We are looking for a crystal with a formation energy of -2.2191 eV/atom, give or take 0.0800 eV/atom, among 11 crystals that contain indium. Each candidate is calculated in turn with MACE-MPA-0, using MACE.

The volume per atom of each candidate is known from earlier calculations:

```json
[
  {"candidate": "ScAlIn2O6 (P-6m2)", "volume per atom (Å³)": 12.273},
  {"candidate": "NbInO4 (P-4m2)", "volume per atom (Å³)": 11.658},
  {"candidate": "AlGaIn6N8 (P3m1)", "volume per atom (Å³)": 14.716},
  {"candidate": "InGaZnO4 (R3m)", "volume per atom (Å³)": 12.208},
  {"candidate": "Al2GaIn2As5 (Cm)", "volume per atom (Å³)": 25.754},
  {"candidate": "In4GeO8 (C2/m)", "volume per atom (Å³)": 14.141},
  {"candidate": "AlGa6InAs8 (Pm)", "volume per atom (Å³)": 24.357},
  {"candidate": "AlInCd2O5 (P6_3/mmc)", "volume per atom (Å³)": 13.629},
  {"candidate": "InAg7O4 (P2/m)", "volume per atom (Å³)": 18.954},
  {"candidate": "In4As3P (P-43m)", "volume per atom (Å³)": 28.873},
  {"candidate": "Ga3InAs4 (P3m1)", "volume per atom (Å³)": 25.265}
]
```

As a guide: in earlier results for crystals that contain indium, a larger volume per atom usually came with a higher formation energy.

The calculation for Ga3InAs4, the first candidate, gives -0.3039 eV/atom. Too high. Moving to a smaller volume per atom, we try NbInO4 (11.658 Å³), which gives -2.1987 eV/atom. That is the one. Two runs in all.